# Finding the share of Zn replaced by Hg that gives NaZnAs (P4/nmm) a chosen lattice parameter a

Here the lattice parameter a of NaZnAs (P4/nmm) should come out at 4.436 Å, within 0.020 Å. The unknown is the share of Zn replaced by Hg. We search for it with PBEsol runs in the unnamed code. Bear in mind that the runs are limited to 0, 25, 50, 75 and 100 %.

Run one, at 75 %, returns 4.352 Å. This falls short of the target. One result alone does not show the direction, so the next run is at 25 %. It returns 4.187 Å. The value moved away from the target. So we go the other way, to 100 %. This gives 4.430 Å. This is within the tolerance, so the search ends.